**On the dependence of the density of SrSnO3 (Imma) on pressure**

The question taken up next concerns SrSnO3 (Imma): which pressure gives it a density of 6.653 g/cm³, to within 0.020 g/cm³? It is settled by calculations with PBEsol in VASP 6.6.1. Calculations are available at 0, 2.5, 5, 7.5 and 10 GPa and at no other settings.

A first calculation is made at 0 GPa and returns 6.353 g/cm³. So far the result is too low. It is known that pressure raises the density, and this points the search toward 5 GPa. The value there is 6.551 g/cm³. The linear estimate from the last two runs is about 7.6 GPa, and the nearest available setting, 7.5 GPa, yields 6.643 g/cm³. The target of 6.653 g/cm³ is thereby met within the tolerance, after three runs in all.